**A search over share of Hf replaced by Zr for a chosen lattice parameter c of Hf3Se5S (Cm)**

For Hf3Se5S (Cm), the question was at which share of Hf replaced by Zr its lattice parameter c would equal 8.8039 Å, to within 0.0005 Å. Runs with PBE+D3(BJ) in the unnamed code were made to answer it. Only the settings 0, 33.3, 66.7 and 100 % were available for the runs.

At 66.7 %, the first run gave 8.8009 Å. The value lay below the target, but one run did not indicate the direction of change. A second run at 0 % gave 8.8054 Å. A straight line through the last two runs reached the target at about 22 %. The nearest available setting was 33.3 %, which gave 8.8039 Å. With 8.8039 Å at 33.3 %, the target was met, after three runs.